The aim is a volume per atom of 17.75 Å³ for Yb2SO (P4/mmm), within 0.06 Å³, by changing the biaxial strain in the (001) plane. Each setting was calculated with r2SCAN, using the unnamed plane-wave code. Since the calculations can only be done at -2, -1, 0, +1 and +2 %, the question really comes down to which of these settings gets closest.

I started at -1 %, which gives 17.41 Å³. The current result is too low, and stretching a crystal usually gives it more volume. Putting those two together, the next setting to try was +1 %. It gave 18.04 Å³. The last two points, joined by a straight line, hit the target at about +0.1 %. The nearest setting to that is 0 %, which comes out at 17.72 Å³. This is close enough to the target of 17.75 Å³, and the search ends after three runs.